Sought: the biaxial strain in the (001) plane that gives La3Al2FeO9 (P4/mmm) a volume per atom of 10.39 Å³, within 0.02 Å³. All runs were made with PBEsol in VASP 6.6.1. No settings other than -3, -2, -1 and 0 % were considered in the calculations.

The search is started at 0 %, where 10.80 Å³ is obtained.

The next run used -2 %, which gave 10.53 Å³. This setting was chosen on the side indicated by physics, since stretching a crystal usually gives it more volume and the preceding value was too high.

The last two runs, joined by a straight line, place the target at about -3.0 %. At -3 %, the nearest setting available, 10.40 Å³ is obtained.

The deviation from the target is within the tolerance. The search was therefore closed.